To find a maximum zone-centre phonon frequency without LO shift of 129.03 cm⁻¹, within 20.00 cm⁻¹, among 8 crystals that contain zirconium, we calculate the maximum zone-centre phonon frequency without LO shift of single candidates in turn, with r2SCAN in VASP.

We start from values of volume per atom that were already calculated for every candidate:

| candidate | structure | volume per atom (Å³) |
|---|---|---|
| ZrPdSi | Pnma | 16.427 |
| ZrHf | WC type | 22.864 |
| MgZrAlIr | F-43m | 16.537 |
| BaZrN2 | R-3m | 15.926 |
| Ba2ZrTiO6 | Fm-3m | 13.763 |
| ZrHfN2 | P4/mmm | 11.773 |
| ZrS | NiAs type | 17.711 |
| BaSrZr2O6 | R3m | 14.604 |

To choose the next candidate, we use a trend seen in earlier results for crystals that contain zirconium: where the volume per atom is larger, the maximum zone-centre phonon frequency without LO shift is mostly lower.

Starting with BaSrZr2O6, we obtain 828.47 cm⁻¹. The value lies above the target. Moving to a larger volume per atom, we calculate ZrHf, whose volume per atom is 22.864 Å³, and get 120.37 cm⁻¹. The search is finished, since this crystal comes close enough to 129.03 cm⁻¹. It took two runs.